The aim is to identify, among 13 crystals that contain lithium, one with a Debye temperature of 619.9 K (within 20.0 K), calculating candidates one after another with PBE in SIESTA 5.4.2.

The table that follows gives the mean atomic mass of each candidate, known in advance.

| candidate | structure | mean atomic mass (u) |
|---|---|---|
| Li2IBr | P4/mmm | 55.2 |
| LiMg2Pt | Heusler | 62.7 |
| LiAgO | P4/mmm | 43.6 |
| Li2O | antifluorite | 10.0 |
| CaLiAlAg | F-43m | 45.5 |
| Li2MgHg | P4/mmm | 59.7 |
| K2LiSb | Cmcm | 51.7 |
| Li2HfN2 | P-3m1 | 44.1 |
| NaLiNb2O4 | P-3m1 | 35.0 |
| Li2Cu2AgCl5 | C2/m | 42.6 |
| NaLiMgC2O6 | R3 | 15.8 |
| CsLiS | P6_3/mmc | 57.3 |
| LiCoO2 | R-3m | 24.5 |

The choice of candidates was guided by earlier results for crystals that contain lithium, in which those with a higher mean atomic mass mostly show a lower Debye temperature.

1. The first candidate is Li2IBr, with a calculated Debye temperature of 233.0 K.
2. Below target. Next is LiCoO2, chosen for its lower mean atomic mass (24.5 u), with the result 694.2 K.
3. A linear estimate from the last two results places the target near a mean atomic mass of 29.4 u, so NaLiNb2O4, at 35.0 u the closest among those left, is calculated next. It yields 630.0 K.

This matches 619.9 K within the tolerance, and the search ends with this crystal.